**Searching crystals that contain copper for a given density**

Among 11 crystals that contain copper I want to find one with a density of 3.88 g/cm³, within 0.30 g/cm³. The density is computed with PBE in GPAW 26.7.0 for one candidate after another. Each candidate comes with a known mean atomic mass, given in this table.

```
candidate,structure,mean atomic mass (u)
LiCu3Si2,P-3m1,42.29
Al3Cu,Cu3Au type,36.12
AlCuH4,Cmmm,15.76
Sc2AlCu,P4/mmm,45.11
Al6CuPt2,P-3m1,68.40
BaCuP,P6_3/mmc,77.28
TiTaCuRu,F-43m,98.36
Zn4CuRe3,Im-3m,110.46
BaCu2PBr,I4mm,75.06
ZrCu2Hg,Heusler,104.73
CuSn,CsCl type,91.13
```

I rely on a pattern seen earlier for crystals that contain copper: those with a higher mean atomic mass mostly show a higher density. My first choice is LiCu3Si2, with a result of 4.76 g/cm³. Since the value lies above the target, I choose a crystal with a lower mean atomic mass. This is Al3Cu (36.12 u), which gives 3.94 g/cm³. That meets the target 3.88 g/cm³ within the tolerance, so the search ends with this crystal.